Which biaxial strain in the (0001) plane gives Ti2AlC (P6_3/mmc) the wanted strain normal to the plane

For Ti2AlC (P6_3/mmc), the biaxial strain in the (0001) plane is sought that brings the strain normal to the plane to 1.001 %, within 0.090 %, using PBEsol calculations in the unnamed plane-wave code. The accessible settings are limited to -2, -1, +1 and +2 %.

The first run, at +1 %, gives -0.445 %. The value so far is too low. Since a crystal that is stretched in a plane usually gets thinner across it, the next run uses -2 %, which gives 0.942 %. This matches the target within the tolerance. The search ends here, after two runs.